Finding the biaxial strain in the (001) plane that gives Ga6P5N (C222) a specified mean nearest-neighbour distance

This problem asks for the biaxial strain in the (001) plane that brings the mean nearest-neighbour distance of Ga6P5N (C222) to 2.2528 Å, within 0.0020 Å. Each run is a PBE calculation in VASP 6.6.1. Calculations can be carried out only at the following settings: -1.2, 0, +1.2 and +2.4 %.

A first run is made at +1.2 %. It gives 2.2471 Å. With the value too low, the choice of the next setting follows from physics: stretching a crystal usually moves its atoms apart. The run at +2.4 % gives 2.2578 Å. No available setting meets the target of 2.2528 Å. The neighbouring settings +1.2 % and +2.4 % bracket it, yet both results fall outside the tolerance. The nearest is +2.4 %, at 2.2578 Å, and linear interpolation between the two places the target at about +1.8 %.